**Strain along [111] under uniaxial stress needed for a given maximum zone-centre phonon frequency without LO shift in WMo (CsCl type)**

Which strain along [111] under uniaxial stress gives WMo (CsCl type) a maximum zone-centre phonon frequency without LO shift of 218.40 cm⁻¹, within 3.00 cm⁻¹? Runs with PBEsol in VASP settle it. Calculations can be done at -4.5, -3, -1.5 and 0 % and at no other setting.

At 0 % the result is 187.72 cm⁻¹. Starting at the extreme setting left a value that is too low. Every remaining setting lies on one side. The next run uses -3 % and gives 211.02 cm⁻¹. By a straight line through the last two points, the target lies at about -4.0 %. -4.5 % is the nearest setting and gives 225.50 cm⁻¹. No setting meets the target. -4.5 % and -3 % are neighbours, and the target lies between their results, but neither is within the tolerance. The closest is -4.5 %, with 225.50 cm⁻¹. A straight line between the two results reaches 218.40 cm⁻¹ at about -3.8 %.